The target is a minimum direct gap of 2.636 eV, within 0.100 eV, among 14 crystals of space group I4/mmm. Each candidate is calculated separately with r2SCAN in VASP. Earlier calculations give the mean nearest-neighbour distance of each candidate:

```
candidate    mean nearest-neighbour distance (Å)
Ag5Cl4F                                    2.536
Ca4Bi2O                                    2.714
MgC2                                       1.564
Ag5I4F                                     2.667
Cs2SnBr4Cl2                                2.834
SnPb4Se5                                   3.051
Cs2Rb2Br2O                                 2.965
CaO2                                       1.817
Mg4CBr4                                    2.575
La2MgO4                                    2.132
Li2SnBr4Cl2                                2.748
K2HgO2                                     2.250
K2Na2I2O                                   2.597
Li6SeS2                                    2.489
```

For crystals of space group I4/mmm, earlier results link a larger mean nearest-neighbour distance to lower values of minimum direct gap in most cases, which guides the choice of candidate.

1. The first candidate is Ca4Bi2O, with a minimum direct gap of 1.490 eV.
2. That is too low, so a crystal with a smaller mean nearest-neighbour distance comes next: K2HgO2, with 2.250 Å. It gives 2.577 eV.

K2HgO2 gives 2.577 eV, which meets the target.